For Ca3SbN (Pm-3m), we want a band gap of 0.08 eV (within 0.02 eV) and ask which pressure gives it. Calculations with PBEsol in the unnamed code were used to find out. Only the settings -2, -1, 0, 0.3, 0.7, 1.5, 3, 5, 7.5 and 10 GPa were possible for the runs.

The run at 3 GPa comes out at 0.25 eV. This is too high, and one run cannot tell us which way to go, so we tried 1.5 GPa next. It gives 0.29 eV. A linear estimate based on the last two runs gives about 9.38 GPa. We ran 10 GPa, as close to that as possible, and obtained 0.08 eV. That is within the tolerance, so the search stops here.

Below is a table of all the runs mentioned above, kept in the order in which they were run.

```
pressure (GPa)  band gap (eV)
3                        0.25
1.5                      0.29
10                       0.08
```